The task is to find the volume per atom at which the pressure of Pt (diamond) reaches -3.8 GPa, within 0.7 GPa. We answer this with RPBE calculations in the unnamed plane-wave code. Calculations are limited to this set: 23.771, 25.751, 26.742 and 27.732 Å³.

We start at 23.771 Å³ and get 4.7 GPa. The result so far is too high. Since a smaller volume means a higher pressure, the next run uses 26.742 Å³, which gives -6.2 GPa. Fitting a straight line to the last two points gives about 26.09 Å³. The closest setting we can use is 25.751 Å³, with a result of -3.5 GPa. The run at 25.751 Å³ gives -3.5 GPa, which is within tolerance. The search took three runs.